Tuning the strain along [010] under uniaxial stress to reach a chosen mean nearest-neighbour distance in Ga (Cmce)

The goal is a mean nearest-neighbour distance of 2.5156 Å for Ga (Cmce), within 0.0020 Å. We look for the strain along [010] under uniaxial stress that gives it. The runs use PET-OMat-S in UPET. The catch is that runs exist for -2, -1, 0, +1 and +2 % and for nothing in between.

The search begins at 0 %, which gives 2.5290 Å.

Right now we are too high. From physics, stretching a crystal usually moves its atoms apart. So the next run should use -2 %. That run gives 2.5157 Å.

This is close enough to 2.5156 Å. We are done, after two runs.